At which biaxial strain in the (0001) plane does the mean nearest-neighbour distance of Si3Ge (P3m1) reach 2.350 Å, within 0.003 Å? We answer this with PBEsol calculations in Quantum ESPRESSO 7.5. Calculations exist for -2.4, -1.2, 0, +1.2 and +2.4 % and for no other settings.

At 0 %, the first run gives 2.366 Å.

The current value is too high, and stretching a crystal usually moves its atoms apart. We therefore try -1.2 % and get 2.351 Å. This is within the tolerance, so the search ends.